Target band gap of KLaBrN (R3m) and the biaxial strain in the (11-20) plane that yields it

We search for the biaxial strain in the (11-20) plane at which the band gap of KLaBrN (R3m) reaches 2.48 eV within 0.01 eV, using r2SCAN+D4 calculations in VASP 6.6.1. The geometries stem from an earlier relaxation at the PBEsol level. The available settings are limited to -0.8, 0, +0.8 and +1.6 %.

Our starting point is -0.8 %, with a result of 2.56 eV.
The result at the extreme setting exceeds the target, which leaves settings on a single side. Of these, +0.8 % is the next to run, and it returns 2.48 eV.
This value is within the tolerance, which ends the search.